### Search among crystals that contain antimony for a target minimum direct gap

A minimum direct gap of 2.73 eV, to within 0.10 eV, is the aim of a search among 11 crystals that contain antimony. Candidates are calculated one at a time with LDA in VASP 6.6.1. All calculations were performed on structures relaxed with PBE.

The table below gives the mean atomic mass, which is known beforehand for each candidate.

| candidate | structure | mean atomic mass (u) |
|---|---|---|
| Cd2Sb2O7 | Fd-3m | 52.76 |
| Li2TaSbO6 | R-3 | 41.26 |
| Ca2TaSbO6 | I4/m | 47.89 |
| Cs2LiSbBr6 | Amm2 | 87.39 |
| BaCaYSbO6 | F-43m | 48.41 |
| K2TaSbO6 | P4/mmm | 47.69 |
| VFeSb | half-Heusler | 76.18 |
| Al2InSb3 | P3m1 | 89.01 |
| VPb2SbO6 | Amm2 | 68.31 |
| ScPb2SbO6 | Fm-3m | 67.71 |
| K4TaSbO6 | P3 | 46.26 |

Among crystals that contain antimony, a smaller minimum direct gap is mostly seen where the mean atomic mass is higher, according to earlier results. This guides the selection.

A minimum direct gap of 1.01 eV is obtained for the first candidate, K2TaSbO6.

As the value is too low, Li2TaSbO6 is calculated next, its mean atomic mass being lower at 41.26 u. The result is 3.20 eV.

With a straight line through the last two results, the target is placed at a mean atomic mass of about 42.64 u. Of the candidates left, K4TaSbO6 is nearest, at 46.26 u, and the result is 2.97 eV.

No crystal was found. To reach 2.73 eV, a mean atomic mass between 46.26 u and 47.69 u would be required according to the results and the search rule, and no untried candidate has one. The value for K4TaSbO6, 2.97 eV, came closest.